Calculations with PET-OMAD-S in UPET were performed for one candidate at a time, in order to identify among 13 crystals of space group P-3m1 one whose longitudinal speed of sound is 6.04 km/s, within 0.10 km/s.

The candidates are listed below together with their volume per atom, as determined in earlier calculations.

| candidate | volume per atom (Å³) |
|---|---|
| YSc5N6 | 11.649 |
| Sc3RhRu2 | 15.906 |
| La3C2I | 24.325 |
| Ti2Nb4C3 | 13.489 |
| Sc3C2I | 16.404 |
| Al2InPt | 20.144 |
| Y3Mg2Zn | 24.817 |
| MgCu2N2 | 10.166 |
| CaZn2P2 | 18.501 |
| Zr2TaC2N | 11.759 |
| ZrTaC2 | 11.750 |
| SrMg2As2 | 24.552 |
| Y3Mg2Al | 25.025 |

Among crystals of space group P-3m1, a larger volume per atom has been found in earlier results to go mostly with a lower longitudinal speed of sound, and the choice of candidates was guided accordingly.

1. The search was begun with Y3Mg2Al, for which 4.61 km/s was obtained.
2. A crystal with a smaller volume per atom was needed after this low value, and Al2InPt, at 20.144 Å³, was calculated, giving 3.92 km/s.
3. The result for Al2InPt moved away from the target, contrary to the rule of thumb, so the volume per atom does not alone determine the outcome. The search was continued. As the value fell short of the target, Zr2TaC2N, whose volume per atom is smaller at 11.759 Å³, was calculated next and gave 6.98 km/s.
4. The two most recent results, joined by a straight line, point to a volume per atom of roughly 14.335 Å³. Ti2Nb4C3, with 13.489 Å³, is the nearest remaining candidate, and its calculation gave 6.10 km/s.

The result matches the target of 6.04 km/s, and the search among the crystals was ended.